This study addressed the biaxial strain in the (0001) plane required for a strain normal to the plane of −1.0 % in SiC (P6_3mc), within 0.1 %. The strain normal to the plane was calculated with Vashishta using LAMMPS. Only the settings -1.5, -0.75, +0.75 and +1.5 % were available for the calculations.

The search began at +0.75 %, which gave −0.5 %. Because a crystal that is stretched in a plane usually gets thinner across it and the last result was too high, the search proceeded to +1.5 %. This run gave −1.0 %. This value fell within the tolerance, so the search was concluded after two runs.